# Finding the biaxial strain in the (001) plane that gives KLaTi2O6 (P4/mmm) a chosen minimum direct gap

We want to find the biaxial strain in the (001) plane at which KLaTi2O6 (P4/mmm) has a minimum direct gap of 2.00 eV, within 0.01 eV. To find it, we use calculations with WC, carried out in FLEUR. The crystal structures were relaxed beforehand with PBEsol, a different method from the one used for these values. Calculations are available only at the following settings: -2.4, -1.2, 0, +1.2 and +2.4 %.

We start at 0 % and obtain 2.04 eV. Too high, then. One result alone does not show the direction, so the next run is at -2.4 %. The result is 2.10 eV. From a straight line through the two most recent results, the target lies at about +1.6 %. So the next run is at +1.2 %, the nearest available setting. It gives 2.00 eV. That is close enough to 2.00 eV, and the search stops after three runs.